The search concerned 11 crystals that contain tungsten. A basal-plane phonon-limited resistivity at 300 K of 20.06 μΩ cm, with a tolerance of 1.00 μΩ cm, was to be found, and the candidates were calculated one at a time at the r2SCAN level with the unnamed code. From earlier calculations, the following values of Drude plasma energy are available for the candidates.

| candidate | Drude plasma energy (eV) |
|---|---|
| TiCuW (P4/nmm) | 4.43 |
| TiTaW2 (P4/mmm) | 7.94 |
| TiTaAlW (P4mm) | 3.03 |
| TaW2C3 (P-6m2) | 4.06 |
| TaWMoN3 (R3) | 6.10 |
| NbW2 (I4/mmm) | 6.92 |
| WMoC (P3m1) | 6.79 |
| W2Mo3 (I4/mmm) | 7.79 |
| AlWMoC (P3m1) | 4.23 |
| WMoC2 (P-6m2) | 3.67 |
| W2SiC (P-6m2) | 4.22 |

Among crystals that contain tungsten, a higher Drude plasma energy has mostly been found together with a lower basal-plane phonon-limited resistivity at 300 K in earlier results. The choice of the next candidate is guided by this. WMoC was calculated first, yielding a basal-plane phonon-limited resistivity at 300 K of 17.16 μΩ cm. A result below the target was obtained, so TiCuW was selected, having a lower Drude plasma energy of 4.43 eV. The calculation gave 11.70 μΩ cm. Contrary to the rule of thumb, the result for TiCuW departed from the target. The Drude plasma energy alone is thus insufficient as a guide, and the search was continued. Since the last result was too low, a candidate with a lower Drude plasma energy was taken. For TiTaAlW (3.03 eV), 44.99 μΩ cm was obtained. A linear estimate from the last two results placed the target at a Drude plasma energy of about 4.08 eV. The nearest candidate left was TaW2C3 (4.06 eV), which gave 20.43 μΩ cm. The target of 20.06 μΩ cm is thus met within the tolerance, and the search is concluded after four runs.